Among 15 crystals of the WC type, one with a lattice parameter c of 3.23 Å, within 0.08 Å, was to be found. Candidates were calculated one at a time with SevenNet-l3i5 in SevenNet. Known values of the mean atomic mass for all candidates are listed below.

```
candidate  mean atomic mass (u)
WP                        107.4
AgMo                      101.9
RuSi                       64.6
GaP                        50.3
MnNi                       56.8
TbTe                      143.3
CoCu                       61.2
MoC                        54.0
NbN                        53.5
HfSe                      128.7
IrMo                      144.1
LiRh                       54.9
LiIr                       99.6
CoPt                      127.0
LuY                       131.9
```

The candidates were chosen with the help of earlier results for crystals of the WC type, in which a higher mean atomic mass mostly goes together with a larger lattice parameter c. First, CoPt was calculated, with a result of 4.31 Å. To bring the result down, RuSi was taken next, as its mean atomic mass of 64.6 u is lower. It gave 3.57 Å. Too high a result was obtained, and the next candidate, GaP, was picked for its lower mean atomic mass of 50.3 u. Its result is 3.22 Å. This crystal is therefore the one that was looked for, and the search was ended there.